A crystal with an effective electron mass of 2.4 mₑ, to within 0.1 mₑ, is to be found among 11 crystals that contain lead. Each candidate is calculated in turn with PBEsol in VASP. For each candidate, the minimum direct gap had already been calculated. These values are collected in the table below.

| candidate | minimum direct gap (eV) |
|---|---|
| Cs2Pb2IBr2Cl3 (Pmm2) | 1.52 |
| LiScPb2O6 (P-31m) | 1.57 |
| Cs2SnPbIBr5 (Pmmm) | 0.65 |
| Ca2PbO4 (Pbam) | 1.77 |
| WGe3Pb3O12 (R3) | 3.69 |
| CsKPb2Cl6 (P4/mmm) | 1.84 |
| CdPb2Se3 (P-3m1) | 0.41 |
| Ca3Nb4Pb3S16 (C2/m) | 1.48 |
| Hg3Pb2SeS4 (Imm2) | 0.53 |
| Hf2SiPbO8 (I-4m2) | 2.19 |
| CdPb3Se4 (R-3m) | 0.33 |

A trend known from earlier results for crystals that contain lead was used: a larger minimum direct gap mostly goes with a larger effective electron mass. First, CdPb3Se4 is calculated, giving an effective electron mass of 0.1 mₑ. The last value lies below the target. Moving to a larger minimum direct gap, WGe3Pb3O12 (3.69 eV) is calculated, and 2.4 mₑ is obtained. The target 2.4 mₑ is thereby met, so this crystal was taken as the one looked for.